This section finds the pressure at which SrAl2PbO6 (P4/mmm) has a lattice parameter a of 3.796 Å, within 0.005 Å. The runs use PW91 in SIESTA. Runs are available only at 0, 4, 8, 12 and 16 GPa.

The first setting is 0 GPa. It gives 3.829 Å. So far the value is too high. It is known that pressure usually shortens the lattice parameters. The search therefore moves to 8 GPa, which gives 3.769 Å. By a linear estimate from the last two runs, the target lies at about 4.4 GPa. The next run is at 4 GPa, the closest setting. It gives 3.797 Å. With this, the target is reached. Three runs were needed in total.